# Finding a target density among crystals that contain rhodium

Which of 16 crystals that contain rhodium has a density of 8.07 g/cm³, within 0.40 g/cm³? We calculate the density one candidate at a time with PW91 in SIESTA 5.4.2.

The table below lists the known mean atomic mass of each candidate.

| candidate | mean atomic mass (u) |
|---|---|
| Al2NiRh (P4/mmm) | 53.89 |
| HfRh3 (Cu3Au type) | 121.81 |
| CoRh (R-3m) | 80.92 |
| Cu9Pt2Rh (P4/mmm) | 88.75 |
| PtRh (P4/mmm) | 149.00 |
| YRh (CsCl type) | 95.91 |
| MgAlRh2 (Heusler) | 64.28 |
| LiRhO2 (R-3m) | 35.46 |
| CuRhO2 (R-3m) | 49.61 |
| PtRh (P4/nmm) | 149.00 |
| Al2CoRh (C2/m) | 53.95 |
| Al2PtRh (C2/m) | 87.99 |
| AlRh (CsCl type) | 64.95 |
| TiAl2Rh (P4/mmm) | 51.19 |
| MnFeRh2 (P4/mmm) | 79.15 |
| Cu6RhIr (P-6m2) | 84.55 |

Among crystals that contain rhodium, a higher mean atomic mass mostly goes with a higher density, according to earlier results. This guides our choice of candidates. We start with MnFeRh2, which gives 9.52 g/cm³. The result exceeds the target. Next comes AlRh, whose mean atomic mass is lower at 64.95 u, and it yields 7.90 g/cm³. The result satisfies the target 8.07 g/cm³, so the search ends here. It takes two runs.